Goal: a pressure of 0.1 GPa for BBi (zinc blende), within 0.7 GPa, set by volume per atom. All runs are PBE calculations in VASP. Only the following settings are available for runs: 9.889, 20.395, 21.07 and 21.656 Å³.

A first calculation at 20.395 Å³ yields 2.2 GPa.

A smaller volume means a higher pressure. As the value is too high, 21.07 Å³ is the next setting to try. It gives -0.1 GPa.

With this result inside the tolerance, the search ends. It took two runs.

By interpolation, the setting for exactly 0.1 GPa is about 21.011 Å³.